### Selection from crystals of space group C2/m by density

To identify which of 11 crystals of space group C2/m reaches a density of 7.0 g/cm³ within 0.3 g/cm³, the density is calculated candidate by candidate with SevenNet-l3i5 as implemented in SevenNet 0.13.0.

Known values of the mean atomic mass for the candidates are collected in the following table.

| candidate | mean atomic mass (u) |
|---|---|
| W2As3 | 118.5 |
| RbTaO3 | 62.9 |
| AlGaCu2O4 | 36.0 |
| Rb6Br5Cl | 79.0 |
| TiNb2N3 | 45.9 |
| Mg2Cu3O5 | 31.9 |
| AlInAg2O4 | 52.7 |
| Ta2Cl | 132.4 |
| TaNbC2 | 74.5 |
| Ta3WC4 | 96.8 |
| Li2CdGeO4 | 32.9 |

For crystals of space group C2/m, it is known from earlier results that the density is mostly higher where the mean atomic mass is higher. This relation served as a guide in the search.

1. The search is begun with AlGaCu2O4, giving 5.5 g/cm³.
2. This result is too low, so a crystal with a higher mean atomic mass is taken next: TiNb2N3, with a mean atomic mass of 45.9 u. It gives 7.2 g/cm³.

This crystal is therefore the one that was sought, and the search was concluded after two runs.